We want the biaxial strain in the (100) plane that brings the density of Si (Cmcm) to 2.207 g/cm³, allowing 0.010 g/cm³ either way. Calculations with PBEsol in GPAW settle this. Calculations are only available at the following settings: -3, -1.5, 0, +1.5 and +3 %.

We start at +3 %, which gives 2.055 g/cm³. The value so far is too low. Since stretching a crystal usually lowers its density, the next setting to try is 0 %, which gave 2.154 g/cm³.

The linear estimate from the last two runs is about -1.6 %. The nearest setting we can use is -1.5 %, and it gives 2.202 g/cm³. With that, the result is within the tolerance and the search is done.